Target: a formation energy of -0.718 eV/atom ± 0.040 eV/atom, among 10 crystals that contain boron. Each formation energy is calculated individually with AM05 in SIESTA. Known values of volume per atom from earlier calculations are collected here for all candidates.

```
candidate   structure  volume per atom (Å³)
RbZn2BH2O3        R32                  14.8
GaBP2           P-4m2                  15.7
AlBN2            P3m1                   8.2
AlB3P4          P-43m                  13.9
GaBN2           P-4m2                   8.4
Al2In3BAs6         Cm                  24.1
GaBN2            P3m1                   8.6
AlB6As3N4          Cm                   9.4
GaB3P4          P-43m                  13.7
InBN2            P3m1                  10.5
```

Previous results for crystals that contain boron show volume per atom and formation energy rising together in most cases, with a larger volume per atom usually paired with a higher formation energy. This guides the selection.

The first candidate is GaB3P4, with a formation energy of -0.239 eV/atom. Too high. The next candidate, GaBN2 (P-4m2), has a smaller volume per atom of 8.4 Å³ and gives -0.784 eV/atom. The result is below the target. We move to a larger volume per atom and try AlB6As3N4 (9.4 Å³), which gives -0.438 eV/atom. Joining the last two results by a straight line gives a volume per atom of about 8.6 Å³. GaBN2 (P3m1), with 8.6 Å³, is nearest among those left and yields -0.695 eV/atom. With this result, the sought crystal is found and the search is complete.